Among 12 bismuth-doped crystals, we searched for one with a maximum gap near the Fermi level of 2.4 eV, within 0.1 eV, calculating one candidate at a time with the unnamed plane-wave code at the r2SCAN level. The change in volume per atom of each candidate is known from earlier calculations and is listed in the following table.

\begin{tabular}{lrrr}
\hline
candidate & crystal structure & defect & change in volume (\%) \\
\hline
GaCuSe2 & I-42d & Bi-doped, cell of 32 atoms & 2.07 \\
CdCu2SiTe4 & I-42m & Bi-doped, cell of 32 atoms & 0.45 \\
SiSn6O8 & F-43m & Bi-doped, cell of 30 atoms & -0.81 \\
MgCd4Te4S & Cm & Bi-doped, cell of 50 atoms & 0.25 \\
MgRhF6 & R-3 & Bi-doped, cell of 32 atoms & 3.99 \\
MgCdSn2O6 & R3 & Bi-doped, cell of 40 atoms & 1.90 \\
CdSe & zinc blende & Bi-doped, cell of 32 atoms & 2.76 \\
CaTiGeO5 & C2/c & Bi-doped, cell of 32 atoms & 2.36 \\
SiO2 & C2/c & Bi-doped, cell of 24 atoms & 4.66 \\
ZrHf2TiO8 & I-4 & Bi-doped, cell of 24 atoms & 3.54 \\
NbAu3Te4 & P-43m & Bi-doped, cell of 32 atoms & 0.15 \\
SiS2 & I-42d & Bi-doped, cell of 48 atoms & 2.98 \\
\hline
\end{tabular}

Earlier results for bismuth-doped crystals show that those with a larger change in volume per atom mostly have a larger maximum gap near the Fermi level. This guides the choice among the candidates.

The search starts with Bi-doped CaTiGeO5, which yields a maximum gap near the Fermi level of 1.3 eV. Being too low, this led us to a candidate with a larger change in volume per atom, namely Bi-doped MgRhF6 (3.99 %), for which the calculation gives 1.7 eV. Since the result falls short of the target, we moved to a larger change in volume per atom and calculated Bi-doped SiO2 (4.66 %), obtaining 4.2 eV. The search therefore concludes without finding a suitable crystal. According to the guiding rule and the values obtained so far, the change in volume per atom of the wanted crystal should lie between 3.99 % and 4.66 %, but every untried candidate lies outside this window. The nearest value, 1.7 eV, was found for Bi-doped MgRhF6.